### Search over biaxial strain in the (001) plane for the mean nearest-neighbour distance of Zr4In5Co2 (P2/m)

This search looks for the biaxial strain in the (001) plane that gives Zr4In5Co2 (P2/m) a mean nearest-neighbour distance of 2.6899 Å, with a tolerance of 0.0006 Å. All runs use PBEsol in Quantum ESPRESSO 7.5. The available settings are limited to -1.5, 0, +1.5 and +3 %.

At 0 %, the first result is 2.6847 Å. It is known that stretching a crystal usually moves its atoms apart. The value so far being too low, +1.5 % was chosen next and gave 2.6884 Å. The change was in the right direction but too small. Going further, to +3 %, gives 2.6902 Å. The value is close enough to the target, so no further run is needed. The search took three runs.